**Finding the pressure that gives MgAlInO4 (R3m) a chosen lattice parameter a**

Which pressure gives MgAlInO4 (R3m) a lattice parameter a of 3.263 Å, within 0.002 Å? To find out, we calculate the lattice parameter a with PBEsol in VASP 6.6.1 at several settings. The choice is restricted to 0, 1.5, 3, 4.5 and 6 GPa, since these are the only settings at which a run can be made.

Our first calculation is made at 0 GPa. It gives 3.285 Å.

So far the value is too high. Physics gives a clear hint here: pressure usually shortens the lattice parameters. Following that hint, we move to 1.5 GPa and obtain 3.276 Å.

The last two points, joined by a straight line, reach the target at about 3.7 GPa. At 3 GPa, the nearest setting, the result is 3.266 Å.

We moved in the right direction, but too little. The next run, further on at 4.5 GPa, gives 3.258 Å.

Between 3 GPa and 4.5 GPa the result passes 3.263 Å, but there is no setting in between to try, and neither end lies close enough. We report 3 GPa as the closest, with 3.266 Å. A linear estimate places the target near 3.6 GPa.